Target: a band gap of 5.063 eV for Mg3ZnO4 (Pm-3m), to within 0.040 eV, by varying the pressure. Calculations were done with G0W0@PBE in VASP. The geometries used here come from an earlier relaxation with PBEsol. Calculations can only be run at the following settings: 0, 5, 10, 15 and 20 GPa.

A first calculation at 0 GPa yields 4.463 eV.

Starting from an extreme setting gave a value below the target. That leaves only the settings on one side, and 10 GPa comes next, at 4.895 eV.

The last two points, joined by a straight line, meet the target at about 13.9 GPa. We used 15 GPa, the nearest setting, which gives 5.082 eV.

This is close enough to 5.063 eV, and the search ends after three runs.